Target bulk modulus: a search among crystals that contain gallium

The aim is to find, among 12 crystals that contain gallium, one with a bulk modulus of 149.64 GPa within 5.00 GPa. Candidates are calculated one by one using SevenNet-l3i5 in SevenNet 0.13.0. The formation energy of each candidate is known from earlier calculations and is listed below.

| candidate | structure | formation energy (eV/atom) |
|---|---|---|
| AlGa5SbN5 | Cm | −0.243 |
| YAl2GaN4 | P-42m | −1.034 |
| AlGa2In2As5 | R3m | −0.311 |
| GaAg6Sb | Pmm2 | 0.006 |
| ScAlGaN3 | Cm | −1.143 |
| AlGaIn4As5P | Cm | −0.296 |
| ScGaO3 | P6_3cm | −2.697 |
| YGaN2 | Pmc2_1 | −0.919 |
| Zn2Al2GaInO8 | C2/m | −2.095 |
| Ga4In2SbAs4P | Pm | −0.274 |
| ScGaN2 | P3m1 | −1.034 |
| GaB2SbP2 | P3m1 | 0.035 |

For crystals that contain gallium, earlier calculations indicate that a lower bulk modulus mostly accompanies a higher formation energy. The candidates are ranked accordingly. The first candidate is AlGaIn4As5P, with a calculated bulk modulus of 54.53 GPa. The result lies below the target. We therefore move to a lower formation energy and try Zn2Al2GaInO8 (−2.095 eV/atom), which gives 167.64 GPa. Since the value is too high, ScAlGaN3 is tried next because of its higher formation energy of −1.143 eV/atom. Its result is 162.49 GPa. The result lies above the target. We therefore move to a higher formation energy and try YGaN2 (−0.919 eV/atom), which gives 131.89 GPa. As the value falls short of the target, a crystal with a lower formation energy is chosen next. This is YAl2GaN4, at −1.034 eV/atom, and the result is 151.86 GPa. The value is close enough to 149.64 GPa, so this is the crystal required.